The aim is the strain along [0001] under uniaxial stress that brings the density of VCoNiSi3 (R3m) to 5.371 g/cm³, within 0.005 g/cm³. Calculations with r2SCAN in the unnamed code answer this. Computations were restricted to 0, +1.2, +2.4 and +3.6 %.

At 0 %, the first run yields 5.406 g/cm³.

+2.4 % is chosen next because the value is too high and stretching a crystal usually lowers its density. It gives 5.338 g/cm³.

From a straight line through the last two results, the target lies at about +1.2 %. We run at +1.2 %, the nearest setting available, and obtain 5.372 g/cm³.

The target of 5.371 g/cm³ is thus met within tolerance, after three runs.